# Which of the crystals of three elements reaches a chosen Young's modulus

This section searches 14 crystals of three elements for a Young's modulus of 108.90 GPa, with a tolerance of 10.00 GPa. We compute the Young's modulus of one candidate after another with SevenNet-l3i5 in SevenNet 0.13.0.

For each candidate, the mean nearest-neighbour distance is already known from previous calculations. The table collects these values.

| candidate | structure | mean nearest-neighbour distance (Å) |
|---|---|---|
| PNO | I2_12_12_1 | 1.58 |
| MnAlPb | P4/nmm | 2.63 |
| TaV3B4 | P-1 | 2.03 |
| Al4As3P | Cm | 2.43 |
| LiNbS3 | R-3 | 2.42 |
| ScAlO3 | Cm | 1.87 |
| Zr5TiN6 | P-3m1 | 2.27 |
| Hf6BiSb | P-6m2 | 3.10 |
| TiMo3N4 | P2/m | 2.16 |
| ZnNiSn2 | P-3m1 | 2.60 |
| Al7Co4Ni3 | P3m1 | 2.44 |
| CdPtCl6 | R-3 | 2.40 |
| Nb2VB6 | R-3m | 1.97 |
| HfV3O8 | Immm | 1.93 |

The choice of the next candidate follows a trend seen in earlier results for crystals of three elements: a larger mean nearest-neighbour distance mostly comes with a lower Young's modulus. For MnAlPb, our first candidate, the calculation yields 74.00 GPa. Since the result falls short of the target, the next candidate has a smaller mean nearest-neighbour distance. We take Al7Co4Ni3 (2.44 Å) and find 114.09 GPa. The crystal therefore satisfies the condition, and the search stops here.